We sought the biaxial strain in the (001) plane at which the volume per atom of LiC (Immm) reaches 12.040 Å³ to within 0.060 Å³, using PBEsol calculations in GPAW 26.7.0. Runs are available at 0, +1.5, +3 and +4.5 % and at no other settings.

The first run was performed at +4.5 % and gave 12.453 Å³. The current result was too high, and given that stretching a crystal usually gives it more volume, the appropriate next setting was +1.5 %. This run returned 11.856 Å³. A linear estimate based on the last two runs places the target near +2.4 %. We therefore calculated at +3 %, the closest available setting, and obtained 12.150 Å³. Although the target of 12.040 Å³ is bracketed by the results for +1.5 % and +3 %, two neighbouring settings, neither lies within the tolerance, so the search stops without a match. The closest result is 12.150 Å³, obtained with +3 %. Interpolating linearly, the target would be reached at roughly +2.4 %.

All of the runs discussed so far are collected in the following table, in the sequence in which they were performed.

| strain (%) | volume per atom (Å³) |
|---|---|
| 4.5 | 12.453 |
| 1.5 | 11.856 |
| 3 | 12.150 |